The search covers 12 crystals of space group Fm-3m that contain bromine, of which one with a band gap of 4.8 eV, to within 0.2 eV, is required. Each candidate is calculated individually with r2SCAN in GPAW 26.7.0.

Earlier calculations provide the volume per atom for every candidate, as given in the following table.

```
candidate   volume per atom (Å³)
Cs3InBr6                   43.96
Rb2TeBr6                   35.58
Cs3YBr6                    46.70
Cs2WBr6                    34.71
CsTlBr3                    39.86
Cs2NaYBr6                  36.46
Rb2SnBr6                   34.51
Cs2InAgBr6                 33.92
K3SbBr6                    40.06
Cs2TeBr6                   37.60
Cs2PdBr6                   34.68
Cs2AgBiBr6                 36.57
```

Earlier results for crystals of space group Fm-3m that contain bromine show that those with a larger volume per atom mostly have a larger band gap, and this guides the choice of candidates. For K3SbBr6, the first candidate, the calculation yields 3.2 eV. Being too low, this value points to a crystal with a larger volume per atom. Cs3InBr6, with 43.96 Å³, is calculated next and gives 3.4 eV. This result is too low, so a crystal with a larger volume per atom is taken next: Cs3YBr6, with a volume per atom of 46.70 Å³. It gives 4.8 eV. This identifies the crystal sought, and the search concludes after three runs.